The aim is to find the biaxial strain in the (001) plane at which LuYSi2O7 (C2) has a minimum direct gap of 4.837 eV, within 0.020 eV. Method: PBE in VASP. The available settings are -1.6, -0.8, 0, +0.8 and +1.6 %, and no others can be run.

The search starts at 0 %, with a result of 4.749 eV. Too low. One point gives no direction, so the next run is at -1.6 %, with 4.896 eV. By a straight line through the last two points, the target lies at about -0.96 %. -0.8 % is the nearest setting and gives 4.825 eV. The result lies within the tolerance, so no further run is needed.

All runs described above are collected here in the order of execution.

\begin{tabular}{lr}
\hline
strain (\%) & minimum direct gap (eV) \\
\hline
0 & 4.749 \\
-1.6 & 4.896 \\
-0.8 & 4.825 \\
\hline
\end{tabular}